Which of 9 crystals that contain tantalum has an effective electron mass of 0.224 mₑ, within 0.040 mₑ? To answer this, the effective electron mass of one candidate after another is calculated with PBEsol in VASP 6.6.1.

The minimum direct gap of each candidate is already known from earlier calculations and is listed in the table below.

| candidate | structure | minimum direct gap (eV) |
|---|---|---|
| ScTaSn2O6 | P4/mmm | 1.525 |
| Li2TaVS6 | R3 | 0.455 |
| ScTaSn2O6 | Amm2 | 2.386 |
| ScTaO4 | P-1 | 3.456 |
| MgTaNbO6 | P4_2nm | 2.552 |
| TaNbAl2S8 | C2 | 1.472 |
| TaNbAs2O10 | Pm | 1.314 |
| LuScTa2O8 | I-4m2 | 3.958 |
| Ta2ZnO6 | P4_2/mnm | 2.804 |

Earlier results for crystals that contain tantalum show that those with a larger minimum direct gap mostly have a larger effective electron mass. This trend guides the choice of the next candidate. We begin with ScTaSn2O6 (Amm2), for which the calculation gives 0.364 mₑ. Since the last result is too high, ScTaSn2O6 (P4/mmm) is chosen next for its smaller minimum direct gap of 1.525 eV. The calculation gives 0.234 mₑ. Its result matches the target of 0.224 mₑ within the tolerance, so the search stops after two runs with this crystal.